### Finding the biaxial strain in the (001) plane that gives Na3AlSeC (Ima2) the wanted minimum direct gap

For Na3AlSeC (Ima2), the minimum direct gap should come to 0.983 eV, within 0.005 eV, and the task is to find the biaxial strain in the (001) plane that does this. Calculations are made with PBEsol in GPAW. The setup allows runs at -2, -1, 0, +1 and +2 %, with no settings in between or beyond these.

Starting at 0 %, the calculation gives 0.938 eV.
The result lies below the target, and the direction is not yet known. A run at −2 % gives 0.993 eV.
The results at −2 % and 0 % bracket the target. A run at −1 %, between the two, gives 0.967 eV.
Between −2 % and −1 % the result passes the target of 0.983 eV, but neither of these two neighbouring settings lands within the tolerance. The nearest result is 0.993 eV, from −2 %. A straight-line estimate puts the target at about −1.6 %.